Suppose we need Hf5Nb3 (Pm) with a change in volume per atom of -9.30 %, within 0.40 %. Which pressure achieves this? Calculations with LDA in VASP will tell. Calculations are available only at the following settings: 5, 10, 15 and 20 GPa.

To start, we try 5 GPa, which gives -3.49 %. Our first choice was an extreme setting, and it produced a value that is too high. Only one side of the range is left to search. Running 15 GPa gives -9.06 %. With this result inside the tolerance, the search ends after two runs.